**Screening films that contain titanium for a given value of work function**

Among 9 films that contain titanium, the aim is to find a crystal with a work function of 3.31 eV, within 0.04 eV. The calculations use PBE in SIESTA 5.4.2 and treat one candidate at a time. Earlier calculations provide the mean nearest-neighbour distance for every candidate, as listed in the table.

```
candidate      crystal structure                     film  mean nearest-neighbour distance (Å)
Ti2W3(110)                     –  11 Å, Ti at the surface                               2.7344
HfTi3N4(010)                C2/m                    6.1 Å                               2.0310
TiSi(010)                      –   8 Å, Ti at the surface                               2.6227
Ti2V3Fe5(110)                  –  10 Å, Ti at the surface                               2.4138
Ti2ZnPt(110)                P4mm                    9.1 Å                               2.6374
Ti2ZnSn(110)                Pmmm                    7.1 Å                               2.7828
TiCu(100)                 P4/nmm                    6.2 Å                               2.5656
TiS2(001)                  Fd-3m                   12.0 Å                               2.3731
Ti2O(11-20)            CdI2 type                    7.4 Å                               2.0454
```

Since earlier results for films that contain titanium show a larger mean nearest-neighbour distance mostly going with a larger work function, the mean nearest-neighbour distance is used to guide the choice.

Starting with TiCu(100), the calculation gives 3.03 eV. The result is too low. Turning to a larger mean nearest-neighbour distance, the next candidate is Ti2ZnPt(110) (2.6374 Å), which gives 3.76 eV. The last two results, joined by a straight line, point to a mean nearest-neighbour distance of about 2.5931 Å. Running TiSi(010) (2.6227 Å), the nearest remaining, gives 3.29 eV. The crystal therefore meets the condition, and no further candidates need to be checked.